Problem: determine the pressure that gives BiSe (rock salt) a Fermi velocity of 10.09 ×10⁵ m/s ± 0.03 ×10⁵ m/s. Method: PBE+D4, as run in VASP 6.6.1. Runs can be carried out at 0, 1, 2 and 3 GPa, and at no other setting.

At 2 GPa, the starting point, the result is 10.15 ×10⁵ m/s. This is too high. One run does not show which direction to take, so a second run is made at 3 GPa, giving 10.30 ×10⁵ m/s.

That step increased the distance to the target. A run on the opposite side, at 0 GPa, gives 9.83 ×10⁵ m/s. The target lies between the results at 0 GPa and 2 GPa, so the next run is at 1 GPa, between the two. It gives 10.00 ×10⁵ m/s. No setting meets the target. The target of 10.09 ×10⁵ m/s lies between the results for 1 GPa and 2 GPa, which are neighbouring settings, but neither result is within the tolerance. The closest is 2 GPa, with 10.15 ×10⁵ m/s. A straight line between the two results reaches 10.09 ×10⁵ m/s at about 1.6 GPa.